This part of the work searches over biaxial strain in the (0001) plane for SnS2 (P6_3mc) until its strain normal to the plane matches −2.048 % to within 0.200 %, using CHGNet 0.3.0+D3(BJ) calculations in the chgnet package. Runs are only possible at -1.6, -0.8, +0.8 and +1.6 %.

We started at −1.6 % and got 2.355 %. Our current value is too high, and a crystal that is stretched in a plane usually gets thinner across it. That tells us which side to search, so the next setting was −0.8 %, giving 1.100 %. Right direction, not far enough yet. Going on to +0.8 %, we get −1.041 %. A linear estimate from the last two runs points to about +1.55 %. The nearest available setting is +1.6 %, and it gives −2.186 %. This is close enough to the target of −2.048 %, and we stop after four runs.